Out of 16 crystals of space group R3m we seek one whose band gap is 0.25 eV to within 0.06 eV, computing the band gap for one candidate at a time with PBE in FLEUR. The geometries come from a prior relaxation with PBEsol, a method other than the one used for the properties. The mean atomic mass of each candidate is already known and is listed below.

```
candidate    mean atomic mass (u)
KNbS3                        45.6
Cd2SeS                       84.0
Ga2PN                        46.1
SiSnC2                       42.7
CoNi2Ru                      69.3
CoCu2Ag3Sn2                  93.4
Y2Pd2SiTe                    91.1
HfTaVC2                      86.9
CsLaAsCl                     95.5
ZnHgSe2                     106.0
K3Li3AsP                     30.5
AlBP2                        24.9
CdFeSO                       54.1
ZnPbTeSe                    119.8
YSc3GaN5                     36.4
MgSc2O4                      25.5
```

Earlier results for crystals of space group R3m show that those with a higher mean atomic mass mostly have a smaller band gap. This guides the choice of the next candidate. Ga2PN is calculated first, and its band gap is 0.00 eV. Since the value is too low, the next crystal should have a lower mean atomic mass. The choice is YSc3GaN5, at 36.4 u, and it yields 0.36 eV. A linear estimate from the last two results places the target near a mean atomic mass of 39.4 u. The closest remaining candidate is SiSnC2, with 42.7 u, which yields 0.98 eV. With SiSnC2 the value moved away from the target, contrary to the rule of thumb. The mean atomic mass evidently does not decide everything, and the search goes on. Because the last result exceeds the target, KNbS3 is taken next for its higher mean atomic mass of 45.6 u. Its result is 0.24 eV. That is within the tolerance, so this is the crystal the search was meant to find.